The aim here is to find the biaxial strain in the (001) plane at which Y2MoGeS8 (I-4m2) has a band gap of 0.68 eV, give or take 0.01 eV. Each run uses PBE in GPAW. Before these calculations, the crystal structures were relaxed with PBEsol. Runs can be done only at -3, -2, -1 and 0 %, and at no other settings.

We start at 0 %, which gives 0.71 eV. Run one used an extreme setting, and its value was too high. That leaves settings on one side only, and -2 % comes next, giving 0.65 eV. A linear estimate from the last two runs points to about -1.0 %. The closest setting we can use is -1 %, and it gives 0.68 eV. Close enough to 0.68 eV, so no further runs are needed.

Below is a summary of all runs, in the same order in which they were carried out.

```
strain (%)  band gap (eV)
0                    0.71
-2                   0.65
-1                   0.68
```